# Screening crystals of three elements by effective hole mass

We look for a crystal among 10 crystals of three elements with an effective hole mass of 0.37 mₑ. A deviation of up to 0.04 mₑ is accepted. Each candidate is calculated separately with VASP at the PBEsol level. The table below shows the minimum direct gap for each candidate. These values come from earlier calculations.

```
candidate	minimum direct gap (eV)
Sc4AsN3 (Cm)	1.4
CdCS3 (R-3c)	1.4
Cd5SeS4 (Cm)	0.8
Na3BrCl2 (P-3m1)	4.2
ZnSiN2 (R-3m)	2.8
BaAsH (R3m)	1.0
YAl7N8 (Cmmm)	3.1
B4AsN3 (P-43m)	0.4
CsGeCl3 (R3m)	1.2
ScBN2 (Pna2_1)	1.8
```

In earlier results for crystals of three elements, candidates whose minimum direct gap is larger mostly have an effective hole mass that is larger. We rely on this when choosing.

The search begins with Sc4AsN3, which gives 0.95 mₑ.

Above target. The next choice is B4AsN3, with a smaller minimum direct gap of 0.4 eV. Its result is 0.38 mₑ.

With 0.38 mₑ, B4AsN3 is close enough to 0.37 mₑ. We stop here after two runs.